Searching over the biaxial strain in the (001) plane for a wanted volume per atom of Hf2TaWO8 (Cmmm)

Here we search for the biaxial strain in the (001) plane that gives Hf2TaWO8 (Cmmm) a volume per atom of 11.50 Å³, to within 0.02 Å³. The calculations are done with LDA, using VASP. To answer this, we work with a short list of settings: -3, -2, -1 and 0 %. No other settings can be used for the runs.

Our first calculation is at 0 %, and the result is 11.73 Å³. At this point the result is too high. Here a basic fact helps us: stretching a crystal usually gives it more volume. Following it, we choose -1 % for the next run and obtain 11.62 Å³. If we draw a straight line through the last two results, it meets the target at roughly -2.1 %. We take the closest available setting, -2 %, and get 11.51 Å³. The result at -2 % is 11.51 Å³, and this is close enough to 11.50 Å³. In total we needed three runs.